The aim is to identify, among 12 crystals that contain sulfur, one with a band gap of 2.3 eV within 0.1 eV. The candidates are calculated one after the other with LDA in GPAW 26.7.0. The table below lists the formation energy of the candidates, as obtained in earlier calculations.

```
candidate      structure  formation energy (eV/atom)
K2TaBiS6          P4/mmm                     −0.6858
BeSO4                I-4                     −2.1735
ZnIn2Se2S2          Cmm2                     −0.6412
Mg3ZnS4             P3m1                     −1.3533
Cu3AsS4           Pmn2_1                     −0.3237
Al2SeS              P3m1                     −0.8126
MgZn3S4             P3m1                     −1.0490
Zn2BeS3             Imm2                     −0.9960
Pt2TeSeS2             Cm                     −0.4632
MgSnPbS3            P3m1                     −0.8550
Cs2Cd2Sb2SeS5         Cm                     −0.7280
Bi4Sb4Te10SeS         P1                     −0.1717
```

Earlier results for crystals that contain sulfur show that those with a higher formation energy mostly have a smaller band gap. This is used to guide the choice of candidates. A value of 0.0 eV results for K2TaBiS6, the first candidate. The value is too low. The next candidate is therefore Mg3ZnS4, whose formation energy is lower, at −1.3533 eV/atom, and for which 2.7 eV is obtained. A linear estimate from the last two results puts the target at a formation energy of about −1.2544 eV/atom. The closest remaining candidate is MgZn3S4 (−1.0490 eV/atom), for which 2.3 eV is obtained. This crystal is therefore the one that was sought, and the search ends.